Films that contain indium: looking for a given surface energy

Using SevenNet-0+D3(BJ) in SevenNet 0.13.0, we calculate the surface energy of candidates from a set of 13 films that contain indium, one at a time, until one lies within 0.04 J/m² of 0.92 J/m². We start from the mean nearest-neighbour distance of each candidate, which earlier calculations provide. The table shows the values.

```
candidate         crystal structure    film  mean nearest-neighbour distance (Å)
LiInF4(010)                    Pbcn  17.6 Å                               1.9858
InP(110)                zinc blende  16.6 Å                               2.5355
Ga2InAs3(010)                  Imm2   6.1 Å                               2.4747
Al2InAs2P(010)                   Cm   6.1 Å                               2.4038
Sc3InN4(100)                 I4/mmm  11.3 Å                               2.2163
AlInCdO4(11-20)                 R3m   6.7 Å                               1.9769
AlGaInP3(010)                    Cm   5.9 Å                               2.3671
GaIn4P5(11-20)                  R3m   8.3 Å                               2.4678
GaInAsP(11-20)                 P3m1   8.1 Å                               2.4347
GaInO3(0001)                    R-3  18.8 Å                               1.9984
CaIn2P2(11-20)             P6_3/mmc   8.0 Å                               2.6059
GaIn4Sb3As2(010)                 Cm   6.7 Å                               2.6490
ScAlInN3(11-20)                P3m1   7.8 Å                               2.0570
```

Among films that contain indium, a larger mean nearest-neighbour distance mostly goes with a lower surface energy, according to earlier results. That helps us decide which candidate to try.

First we calculate GaIn4P5(11-20) and get 0.75 J/m². The value is below the target, so we go to a smaller mean nearest-neighbour distance. AlGaInP3(010), with 2.3671 Å, gives 0.95 J/m². Its value is close enough to 0.92 J/m², which makes it the crystal we wanted. The search took two runs.